### Pressure required for a given lattice parameter a of NiPtSiGe (Pm)

For NiPtSiGe (Pm), the pressure is varied until the calculated lattice parameter a equals 5.418 Å within 0.007 Å. All runs use PBE in Quantum ESPRESSO. Only the following settings can be evaluated: 0, 5, 10 and 15 GPa.

At 0 GPa, the initial run gives 5.471 Å.

The value so far is too high. Since pressure usually shortens the lattice parameters, the next run uses 5 GPa, which gives 5.420 Å.

This is within the tolerance of the target, and the search ends.